### Tuning the minimum direct gap of LiZnN (half-Heusler) by pressure

This run series determines the pressure at which the minimum direct gap of LiZnN (half-Heusler) reaches 1.103 eV, within 0.020 eV. Each run is an LDA calculation in VASP 6.6.1. Runs are possible only at the following settings: 0, 5, 10 and 15 GPa.

At 0 GPa, the first run gives 0.946 eV. The first run used the setting at one end of the range, and its value is too low. Only settings on one side of it remain. The next run uses 10 GPa. It gives 1.247 eV. The linear estimate through the two latest points is 5.2 GPa. Rounded to an available setting, this is 5 GPa. The calculation there gives 1.106 eV. The result matches the target of 1.103 eV within the tolerance. No further runs are needed.